## Which of the crystals of four elements has the wanted effective electron mass

Goal: an effective electron mass of 2.1 mₑ, within 0.1 mₑ, among 12 crystals of four elements. The effective electron mass comes from r2SCAN calculations in VASP 6.6.1, one candidate at a time. For each candidate, the table below lists the band gap from earlier calculations.

```
candidate	structure	band gap (eV)
Ge2SnS5O	P1	2.0
ZrHfSi2O8	Cm	5.0
ScInCu2S4	P222_1	1.2
HgPbSeS	Pmm2	0.5
ZrTiGe2O6	P4mm	1.7
SrAl2B2Se7	R32	2.3
Ga4SbAsP2	Pm	0.6
AgHgPS3	Cc	1.4
CaLaAlO4	I4mm	3.5
YSc2AlO6	R-3	4.9
GaBSbAs	R3m	0.9
AlTlCdTe4	I-4	0.7
```

Among crystals of four elements, the band gap and the effective electron mass have mostly risen together in earlier results: where the band gap is larger, the effective electron mass is usually larger. The search uses this as a guide. I start with AlTlCdTe4, which gives 0.4 mₑ. Too low, so I pick ZrHfSi2O8, whose band gap is larger at 5.0 eV. Its result is 2.0 mₑ. The search is complete after two runs, since this crystal is the one that was looked for.